# The lattice parameter b of Ti2Ta3NbC6 (C2) as a function of pressure

I now ask what pressure brings the lattice parameter b of Ti2Ta3NbC6 (C2) to 9.330 Å, allowing a tolerance of 0.009 Å. To find out, I carried out a series of PBE calculations in Quantum ESPRESSO. The available data are limited to the settings 0, 5, 10 and 20 GPa.

The run at 0 GPa, with which I began, gives 9.401 Å.
The search has so far produced a value that is too high. As pressure usually shortens the lattice parameters, the setting to try next is 10 GPa. Its result is 9.304 Å.
From the last two runs, a linear estimate puts the target at roughly 7.3 GPa. At 5 GPa, the nearest available setting, the result is 9.351 Å.
The search ends without a setting that satisfies the tolerance. I find the target of 9.330 Å enclosed by the results of the neighbouring settings 5 GPa and 10 GPa, yet both miss it by too much. The closest result is 9.351 Å, for 5 GPa. Interpolating linearly between the two, I estimate that the target would be reached at about 7.2 GPa.